Among 8 crystals of space group P-43m, one with a band gap of 1.5 eV within 0.1 eV is the goal. We compute the band gap candidate by candidate with LDA in ABINIT. A prior relaxation with r2SCAN supplies the crystal structures for these calculations.

The table below lists the mean atomic mass of each candidate, which is already known.

```
candidate  mean atomic mass (u)
Hg3PbS4                     117
HgPb3S4                     119
GaAl3N4                      26
Mg3Cu3Bi4                   110
Al3GaSb4                     80
Si3As4                       55
Mg3ZnSe4                     57
Zn3BeS4                      42
```

For crystals of space group P-43m, earlier results link a higher mean atomic mass to a smaller band gap in most cases, and the search relies on this link. For the first candidate, HgPb3S4, the calculation gives 0.0 eV. The result falls short of the target. We turn to a crystal with a lower mean atomic mass, Al3GaSb4 with 80 u, and obtain 0.3 eV. The value lies below the target, and Zn3BeS4, with a lower mean atomic mass of 42 u, comes next. The calculation yields 2.6 eV. From the last two results, a linear estimate places the target at a mean atomic mass of about 60 u. We choose Mg3ZnSe4, whose mean atomic mass of 57 u is nearest, and obtain 1.9 eV. The search finds no crystal that meets the target. Its rule and the data collected so far limit the mean atomic mass of the wanted crystal to the range from 57 u to 80 u, but the list of untried candidates contains none in that range. Mg3ZnSe4 gives the nearest value, 1.9 eV.